### Mg3Sb2 (C2/m) and its maximum zone-centre vibration frequency: a scan of share of Sb replaced by As

The aim is to find the share of Sb replaced by As at which the maximum zone-centre vibration frequency of Mg3Sb2 (C2/m) reaches 291 cm⁻¹, to within 3 cm⁻¹. This is determined from calculations with PBEsol in VASP. Runs can be carried out at 0, 25, 50, 75 and 100 %, and nowhere in between.

The search begins at 75 %, which gives 328 cm⁻¹. This lies above the target. To establish the direction, a second run is carried out at 25 %, which gives 302 cm⁻¹.

A linear estimate from the last two runs puts the target at roughly 4 %. The closest setting available is 0 %, and it gives 291 cm⁻¹. That is close enough to the target of 291 cm⁻¹, and the search stops after three runs.